# Target volume per atom for GaAlAs2 (R3m): search over strain along [0001] under uniaxial stress

At which strain along [0001] under uniaxial stress does the volume per atom of GaAlAs2 (R3m) come to 23.271 Å³, within 0.020 Å³? Calculations with GFN1-xTB in tblite 0.8.0 are used to answer this. Calculations are available only at the following settings: 0, +1.2, +2.4 and +3.6 %.

Run 1 is made at 0 % and gives 22.820 Å³.
It is known that stretching a crystal usually gives it more volume. As the value was too low, the search moved to +2.4 %, and the result was 23.122 Å³.
A linear estimate based on the last two runs points to about +3.6 %, and the nearest available setting, +3.6 %, yields 23.285 Å³.
This lies within the tolerance of the target value, and the search ends here.

All runs are collected in the following table in the order of execution.

| strain (%) | volume per atom (Å³) |
|---|---|
| 0 | 22.820 |
| 2.4 | 23.122 |
| 3.6 | 23.285 |